The question for HfMoO5 (Pm) is at which biaxial strain in the (001) plane its effective hole mass reaches 2.26 mₑ, within 0.03 mₑ. We are answering it with PBE calculations in the unnamed plane-wave code. We can carry out the calculations at -3, -1.5, 0, +1.5 and +3 %, and at no other settings.

First up is the run at 0 %, which gives 2.07 mₑ. That is too low, and one run doesn't tell us which way to go, so we tried −3 % next. It gives 1.98 mₑ. The value moved away from the target, so the next run is on the other side, at +3 %, giving 2.31 mₑ. From the last two points, a straight line hits the target at roughly +2.1 %. The closest setting on offer is +1.5 %, with a result of 2.18 mₑ. Settings +1.5 % and +3 % are neighbours, and the target of 2.26 mₑ lies between their results, but neither result is within the tolerance. The closest is +3 %, with 2.31 mₑ. A straight line between the two results reaches 2.26 mₑ at about +2.4 %.